**Protocol: finding a chosen volume per atom within a set of crystals of space group Cmcm**

This experiment searches 11 crystals of space group Cmcm for a volume per atom of 17.22 Å³, allowing 1.00 Å³ either way. Each candidate is calculated separately with PBE, using the unnamed plane-wave code.

The mean atomic mass of each candidate is already known and is listed below.

| candidate | mean atomic mass (u) |
|---|---|
| AlWB | 73.9 |
| Hg | 200.6 |
| MgC | 18.2 |
| KHfO2 | 62.4 |
| Rb | 85.5 |
| H6C2SO2 | 8.6 |
| RbIr | 138.8 |
| BeC | 10.5 |
| CaC | 26.0 |
| SnBi2O5 | 77.1 |
| MgO | 20.2 |

Earlier results for crystals of space group Cmcm show that those with a higher mean atomic mass mostly have a larger volume per atom. This guides the choice of the next candidate.

We start with RbIr. Its volume per atom comes out as 34.84 Å³. Since the value is too high, the next crystal should have a lower mean atomic mass. The choice is Rb, at 85.5 u, and it yields 93.71 Å³. The result for Rb moved away from the target, against the rule of thumb, so the mean atomic mass is not all that counts. The search continues. Because the last result exceeds the target, H6C2SO2 is taken next for its lower mean atomic mass of 8.6 u. Its result is 11.30 Å³. From the last two points, a straight line suggests a mean atomic mass of about 14.1 u. Among those left, BeC is closest at 10.5 u. Its result is 6.60 Å³. With BeC the value moved away from the target, contrary to the rule of thumb. The mean atomic mass evidently does not decide everything, and the search goes on. Because the last result falls short of the target, CaC is taken next for its higher mean atomic mass of 26.0 u. Its result is 16.38 Å³. With this the search is complete. This crystal meets the target of 17.22 Å³ within the tolerance.